This search looks for the biaxial strain in the (001) plane that brings the band gap of SrTiO3 (cubic perovskite) to 1.708 eV, within 0.007 eV, using PBEsol in VASP. We can run at 0, +1, +2 and +3 %, nothing in between.

Starting at 0 %: 1.813 eV. +1 % comes next, because the first run, made at an extreme setting, gave too high a value and left settings on one side only. Result: 1.760 eV. A straight line through the last two runs reaches the target at about +2.0 %. The nearest available setting is +2 %, which gives 1.713 eV. Target reached within the tolerance after three runs, so no further runs are needed.